We searched for the thickness of a film with (10-10) faces that brings the mean nearest-neighbour distance of AlSb (wurtzite) to 2.640 Å within 0.001 Å, using PET-OMAD-S in UPET 0.3.1. The calculations are limited to 3.8, 7.5, 11.3 and 15 Å.

The run at 11.3 Å comes first and gives 2.633 Å. Since the value is too low and one run leaves the direction open, we test 3.8 Å and get 2.616 Å. Wrong direction, so we switch to 15 Å on the other side and obtain 2.640 Å. That is within tolerance, so no further run is needed. The search took three runs.